# Lattice parameter b of Zn3Ga2O6 (R3m) as a function of share of Ga replaced by Al

Task: find the share of Ga replaced by Al at which Zn3Ga2O6 (R3m) has a lattice parameter b of 3.17 Å (tolerance 0.01 Å). Method: SevenNet-l3i5, in SevenNet. Given: calculations can be carried out at 0, 25, 50, 75 and 100 % and at no intermediate or further setting.

Run 1 (25 %): 3.21 Å. Above the target, with no direction known from a single run. Run 2, at 50 %: 3.19 Å. The last two runs, joined by a straight line, put the target near 75 %. Run at 75 %, the closest available: 3.17 Å. This is close enough to the target, and the search ends here after three runs.